We want to find, among 15 films with (11-20) faces, one whose surface energy is 0.656 J/m² to within 0.010 J/m². Each candidate is calculated in turn with PBE+D3(BJ) in SIESTA. Earlier calculations already give the mean nearest-neighbour distance of each candidate, as listed in the table below.

| candidate | crystal structure | film | mean nearest-neighbour distance (Å) |
|---|---|---|---|
| AlGaSbAs(11-20) | P3m1 | 8.4 Å | 2.5213 |
| CdHgS2(11-20) | P3m1 | 8.4 Å | 2.5204 |
| KCaCO3F(11-20) | P-6m2 | 5.1 Å | 1.7925 |
| ZnSe(11-20) | wurtzite | 11.9 Å | 2.4457 |
| In2AsP(11-20) | R3m | 4.3 Å | 2.5638 |
| LuCuIN(11-20) | P3m1 | 7.4 Å | 2.1466 |
| ZnCdTe2(11-20) | R3m | 6.8 Å | 2.6909 |
| CdSe(11-20) | wurtzite | 6.4 Å | 2.6404 |
| MgCdSeS(11-20) | P3m1 | 16.7 Å | 2.4929 |
| RbLaCl4(11-20) | R-3m | 10.2 Å | 2.8753 |
| Li3As(11-20) | P6/mmm | 4.5 Å | 2.4096 |
| ZnHgSeS(11-20) | P3m1 | 6.2 Å | 2.4158 |
| Ba2SO(11-20) | R-3m | 8.3 Å | 2.6339 |
| HgCdTe2(11-20) | R3m | 6.9 Å | 2.8102 |
| GaInSb2(11-20) | P3m1 | 4.5 Å | 2.7003 |

For films with (11-20) faces, earlier results suggest that the mean nearest-neighbour distance and the surface energy mostly move in opposite directions, so those with a larger mean nearest-neighbour distance tend to have a lower surface energy. This guides the choice.

The search begins with In2AsP(11-20), at 0.626 J/m².

Because the result is too low, we choose CdHgS2(11-20) next, whose mean nearest-neighbour distance of 2.5204 Å is smaller. Its value is 0.450 J/m².

The result for CdHgS2(11-20) moved away from the target, against the rule of thumb, so the mean nearest-neighbour distance is clearly not all that counts. The search continues. Because the result is too low, we choose LuCuIN(11-20) next, whose mean nearest-neighbour distance of 2.1466 Å is smaller. Its value is 1.004 J/m².

Drawing a straight line through the two latest results suggests a mean nearest-neighbour distance of roughly 2.3814 Å. The closest remaining crystal is Li3As(11-20), at 2.4096 Å, which yields 0.650 J/m².

That matches the target of 0.656 J/m² closely enough, and this crystal is the one the search was after.